For AlRu (CsCl type), the question is which biaxial strain in the (111) plane brings the volume per atom to 13.14 Å³, within 0.02 Å³. This is answered by calculations with PBEsol in SIESTA. Runs are limited to -2.25, -1.5, -0.75 and 0 %, and no intermediate settings are available.

A first calculation is made at 0 % and gives 13.26 Å³. So far the value is too high. It is known that stretching a crystal usually gives it more volume. The search therefore moves to −0.75 %, which gives 13.13 Å³. This agrees with the target of 13.14 Å³ within the tolerance, and the search ends after two runs. Interpolated between the calculated points, 13.14 Å³ is reached at about −0.692 %.